## Setting the mean nearest-neighbour distance of MgZn5O6 (Cm) through the biaxial strain in the (001) plane

The task was to find, by calculation with PBEsol in SIESTA 5.4.2, the biaxial strain in the (001) plane at which MgZn5O6 (Cm) has a mean nearest-neighbour distance of 1.9554 Å within 0.0005 Å. I should say that runs are possible at -2.25, -1.5, -0.75 and 0 % and at nothing in between.

At 0 %, the first calculation gave 1.9667 Å. Up to now the value is too high. It is known that stretching a crystal usually moves its atoms apart. Following that, the search moves on to -0.75 %, where the result is 1.9638 Å.

Drawing a straight line through the last two results puts the target at roughly -2.92 %. The closest setting I could use was -2.25 %, and it gave 1.9557 Å. That meets the target within the tolerance, so there was no need to go further. In all, the search used three runs.